Finding the biaxial strain in the (11-20) plane at which NbVCN (P3m1) reaches a target density

I search for the biaxial strain in the (11-20) plane that brings the density of NbVCN (P3m1) to 6.967 g/cm³ ± 0.020 g/cm³, calculating with PBE in VASP. The settings I can compute are limited to -1.5, 0, +1.5 and +3 %.

Starting at 0 %, I get 7.103 g/cm³. My current result is too high, and stretching a crystal usually lowers its density. I therefore chose +1.5 % and obtained 6.956 g/cm³.

+1.5 % gives 6.956 g/cm³, which is close enough to 6.967 g/cm³. That completes the search in two runs. Exactly 6.967 g/cm³ would lie at roughly +1.39 %, interpolating between runs.